Screening crystals of space group Amm2 for a chosen longitudinal speed of sound

Which of 17 crystals of space group Amm2 has a longitudinal speed of sound of 6.17 km/s, within 0.10 km/s? I calculated the longitudinal speed of sound with SevenNet-l3i5 in SevenNet, one candidate at a time. Values of the volume per atom from earlier calculations are available for all candidates. They are listed here.

| candidate | volume per atom (Å³) |
|---|---|
| Cu4AgAu3Sn4 | 18.821 |
| TiTaAl4 | 16.142 |
| Ba2Fe4Se3S3 | 21.515 |
| In4SbP3 | 28.933 |
| Mg14SiPb | 22.728 |
| Al4SbP3 | 22.861 |
| Co5Ir | 11.635 |
| KScSn2O6 | 13.741 |
| Co3Cu3Sn2 | 13.561 |
| ScTaPb2O6 | 14.222 |
| Y3BiSe2O4 | 18.421 |
| In4As3P | 28.866 |
| B4SbP3 | 13.161 |
| KZr2AlO6 | 18.856 |
| Zr3NbO8 | 11.588 |
| RuWO5 | 13.529 |
| Ga4SbP3 | 22.762 |

I relied on a trend seen in earlier results for crystals of space group Amm2: where the volume per atom is larger, the longitudinal speed of sound mostly falls.

My first calculation was for KZr2AlO6. The result is 5.61 km/s. Since the result is too low, the next candidate has a smaller volume per atom. I chose TiTaAl4 (16.142 Å³), which gives 5.56 km/s. Here the result for TiTaAl4 went against the rule of thumb, away from the target. Since the volume per atom does not settle it, the search continues. Since the result is too low, the next candidate has a smaller volume per atom. I chose Co3Cu3Sn2 (13.561 Å³), which gives 4.33 km/s. The result for Co3Cu3Sn2 moved away from the target, against the rule of thumb, so the volume per atom is not all that counts. I continue the search. Since the result is too low, the next candidate has a smaller volume per atom. I chose Zr3NbO8 (11.588 Å³), which gives 6.20 km/s. This crystal is the one I was looking for.